I want the share of Al replaced by Ga at which Al4SbAs3 (Pmm2) has a volume per atom of 24.22 Å³, to within 0.01 Å³. The runs are r2SCAN calculations in VASP. I can only run the calculations at 0, 25, 50, 75 and 100 %.

Starting point: 25 %, giving 24.36 Å³. Too high. With a single run I cannot tell the direction, so I make a second run at 50 %, which gives 24.32 Å³.

The value moved toward the target without reaching it, so I continue to 75 % and get 24.22 Å³. This is close enough to 24.22 Å³, and the search ends.